Among 9 crystals of space group P3m1, one with an elastic constant C33 of 267 GPa is sought. The tolerance is 10 GPa. Candidates are calculated one after the other with HSE06 in the unnamed plane-wave code.

Earlier calculations give the mean nearest-neighbour distance of each candidate. The table lists them.

| candidate | mean nearest-neighbour distance (Å) |
|---|---|
| Rb2KTaNb2O9 | 2.06 |
| AlAgS2 | 2.41 |
| ZrZnN2 | 2.04 |
| HfTa2SiC4 | 2.01 |
| AlB2SbP2 | 2.12 |
| MgZrN2 | 2.08 |
| NbGaN2 | 1.98 |
| WMoN2 | 1.97 |
| VMoSi2C4 | 1.90 |

Among crystals of space group P3m1, a larger mean nearest-neighbour distance mostly goes with a lower elastic constant C33. Earlier results show this. The choice of candidate follows from it.

A first calculation for ZrZnN2 gives 368 GPa. Too high. The next pick is MgZrN2, whose mean nearest-neighbour distance is larger, at 2.08 Å. The result is 361 GPa. This lies above the target. The search moves to a larger mean nearest-neighbour distance. The candidate is AlB2SbP2 (2.12 Å), and it gives 274 GPa. The match is found. The search ends here, after three runs.